The aim is to find the pressure at which CeO2 (fluorite) has a minimum optical phonon frequency of 290 cm⁻¹ within 2 cm⁻¹, using PBEsol calculations in VASP. Runs are available only at 0, 2.5, 5 and 10 GPa.

A first calculation at 0 GPa yields 280 cm⁻¹. The starting run, at the edge of the range, returned a value below the target. This leaves settings on a single side. The run with 5 GPa follows and yields 300 cm⁻¹. The last two results, joined by a straight line, point to about 2.5 GPa. We run the nearest available setting, 2.5 GPa, and obtain 290 cm⁻¹. The value falls inside the tolerance, and the search ends here.

The complete set of runs, in the order they were made, appears in the table below.

| pressure (GPa) | min. optical phonon at Γ (cm⁻¹) |
|---|---|
| 0 | 280 |
| 5 | 300 |
| 2.5 | 290 |